Task: among 9 point defects in crystals that contain aluminium, find one with a substitution energy of 2.71 eV (tolerance 0.30 eV). Method: MACE-MPA-0, in MACE, one candidate per run.

The table lists the change in volume per atom of each candidate as obtained in earlier calculations.

```
candidate   crystal structure                      defect  change in volume (%)
YAlO3                    R-3c  Cd-doped, cell of 40 atoms                 5.561
AlInO3                     Cm  Zr-doped, cell of 30 atoms                 4.912
GaAlN2                  P-4m2   P-doped, cell of 32 atoms                 4.535
TiAl2O5                  Cmcm  Cd-doped, cell of 48 atoms                 4.842
Al2InP3                    Cm  Hf-doped, cell of 36 atoms                -0.465
Al2AsP                   P3m1  Zn-doped, cell of 36 atoms                 0.521
Cs2AlAgCl6              Fm-3m  Ge-doped, cell of 40 atoms                 2.809
Be2AlGaIr4               R-3m  Ge-doped, cell of 32 atoms                 0.167
Al3Ga3Sb5P               P3m1  Zn-doped, cell of 36 atoms                -0.022
```

In earlier results for point defects in crystals that contain aluminium, the substitution energy is mostly higher where the change in volume per atom is larger. This is used to select among the candidates.

First, Hf-doped Al2InP3. Result: -0.32 eV.

Too low. Next candidate, larger in change in volume per atom: Ge-doped Cs2AlAgCl6 (2.809 %), with 2.47 eV.

This meets the target of 2.71 eV, so the search ends with this crystal.